Screening of crystals that contain yttrium by volume per atom

Goal: find among 10 crystals that contain yttrium one with a volume per atom of 12.5 Å³ within 0.3 Å³. Candidates are calculated one after another using PBE in VASP. Each candidate's mean atomic mass is known in advance:

| candidate | structure | mean atomic mass (u) |
|---|---|---|
| YNbO4 | P2/c | 41.0 |
| YGa6 | Pm-3m | 72.5 |
| LaY3Mn4Si4 | P4mm | 61.5 |
| YMnSi | P4/nmm | 57.3 |
| NaYZn6P5 | I4mm | 50.7 |
| Y4P2O3 | P-6m2 | 51.7 |
| CaYCuAgO5 | P4mm | 42.3 |
| Y2GaInN4 | I-4m2 | 52.3 |
| YAlO3 | P6_3/mmc | 32.8 |
| YCr2Ge | Ama2 | 66.4 |

Earlier results for crystals that contain yttrium show a trend. Those with a higher mean atomic mass mostly have a larger volume per atom. This guides the choice of the next candidate. The search starts with YMnSi, which gives 18.4 Å³. That is too high. Next comes a crystal with a lower mean atomic mass: CaYCuAgO5, at 42.3 u. It gives 13.6 Å³. The two latest results on a straight line point to a mean atomic mass near 38.9 u. Of the remaining crystals, YNbO4 is closest, with 41.0 u. It gives 12.5 Å³. This crystal fits. The search is complete after three runs.